The question here is which of 10 crystals of three elements reaches a volume per atom of 15.97 Å³, give or take 0.60 Å³. We calculated the volume per atom one candidate at a time, using r2SCAN+SOC in the unnamed code. We already have the mean atomic mass for all candidates. It is given in the following table.

```
candidate          mean atomic mass (u)
Lu3Sb2S (P-3m1)                  133.41
Ti2AlMo (P4/mmm)                  54.67
CaZn5Te6 (P-31m)                  94.38
LiAuS (P6_3/mmc)                  78.66
GaAlAs2 (P3m1)                    61.64
AlCu2Sn3 (Fmm2)                   85.03
TiTa2Si6 (C222)                   64.25
HfSiO4 (I4_1/amd)                 45.10
InCuTe2 (I-42d)                  108.39
ZrTi3N4 (I4/mmm)                  36.36
```

Our choice was guided by earlier results for crystals of three elements, where those with a higher mean atomic mass mostly also have a larger volume per atom.

We started with ZrTi3N4, which gives 10.22 Å³. This is lower than we want, so we went to GaAlAs2, whose mean atomic mass of 61.64 u is higher. We get 22.83 Å³. The linear estimate from the last two results is a mean atomic mass of about 47.89 u. We chose HfSiO4, the nearest of those left at 45.10 u, and got 10.77 Å³. Drawing a straight line through the two latest results, we expect the target near a mean atomic mass of 52.23 u. The closest remaining candidate is Ti2AlMo at 54.67 u, which gives 16.04 Å³. This matches 15.97 Å³ within the tolerance, so the search is over.